## Density among crystals that contain oxygen

Exercise: which of 12 crystals that contain oxygen has a density of 4.8 g/cm³, within 0.1 g/cm³? The density is calculated one candidate at a time with PBE+D3 in Quantum ESPRESSO.

The table lists the known mean atomic mass of every candidate.

```
candidate,mean atomic mass (u)
CaCdC2O6 (R-3),27.3
SnO2 (CdI2 type),50.2
La2O3 (P-3m1),65.2
ZnPb3O4 (P4mm),93.9
GeO2 (I4_1/amd),34.9
CdSnO2 (P4mm),65.8
MgZnO2 (R3m),30.4
MgZnO2 (R-3m),30.4
SiO2 (rutile),20.0
Mg2SnO4 (spinel),33.0
RbZnCO3F (P-6m2),32.8
BiPO4 (Cmcm),50.7
```

In earlier results for crystals that contain oxygen, crystals with a higher mean atomic mass mostly have a higher density. This rule, which applies to crystals that contain oxygen, directs the search.

For ZnPb3O4, the first candidate, the calculation gives 8.4 g/cm³. This result is too high. A crystal with a lower mean atomic mass is tried next. That is GeO2, with a mean atomic mass of 34.9 u. It gives 5.4 g/cm³. Linear estimate from the last two points: a mean atomic mass of about 23.1 u. The closest remaining candidate is SiO2, at 20.0 u, which gives 4.2 g/cm³. From the last two results, a linear estimate gives a mean atomic mass of roughly 27.4 u. Among the candidates left, CaCdC2O6 is nearest with 27.3 u. The result is 3.7 g/cm³. This departs from the rule of thumb, since the result for CaCdC2O6 moved away from the target. The mean atomic mass is not all that counts. The search continues. Since that is too low, we pick a crystal with a higher mean atomic mass, namely Mg2SnO4 at 33.0 u. It gives 4.8 g/cm³. This is the required crystal. The search took five runs.